Calculations with PBEsol in VASP 6.6.1 are performed on one candidate at a time to find which of 12 crystals that contain scandium has an effective hole mass of 1.4 mₑ, within 0.1 mₑ. The band gap of each candidate, known from earlier calculations, is listed in the following table.

| candidate | structure | band gap (eV) |
|---|---|---|
| YScSi3N4O3 | Cmm2 | 2.454 |
| ScAl2B5P8 | Cm | 0.297 |
| YSc2GaN4 | I-4m2 | 0.520 |
| ScInO3 | I4/mcm | 1.387 |
| ScGa2In3N6 | C2 | 0.956 |
| ScAl7N8 | Cm | 3.933 |
| Y2ScInN4 | I-4m2 | 0.729 |
| YSc3Pt4Sb4 | P-43m | 0.649 |
| ScAlGa3InN6 | R3 | 1.816 |
| Li2ScInO4 | I-4m2 | 2.955 |
| YScAl2N4 | P-42m | 1.705 |
| ScGa2InN4 | R-3m | 1.295 |

For crystals that contain scandium, it is known from earlier results that the effective hole mass is mostly larger where the band gap is larger. This relation served as a guide in the search. For ScAl2B5P8, the first crystal calculated, the effective hole mass comes out as 0.4 mₑ. This result is too low, so a crystal with a larger band gap is taken next: ScGa2InN4, with a band gap of 1.295 eV. It gives 0.7 mₑ. A straight line through the last two results places the target at a band gap of about 3.624 eV. Of the remaining candidates, ScAl7N8 comes nearest (3.933 eV) and gives 4.0 mₑ. The last two results, joined by a straight line, indicate a band gap of approximately 1.855 eV. The candidate closest to this, ScAlGa3InN6 (1.816 eV), gives 0.5 mₑ. A straight-line estimate through the latest two results gives a band gap of about 2.360 eV. Of the candidates not yet calculated, YScSi3N4O3 lies nearest, at 2.454 eV, and yields 1.5 mₑ. This crystal meets the target within the tolerance and is thus the one being looked for.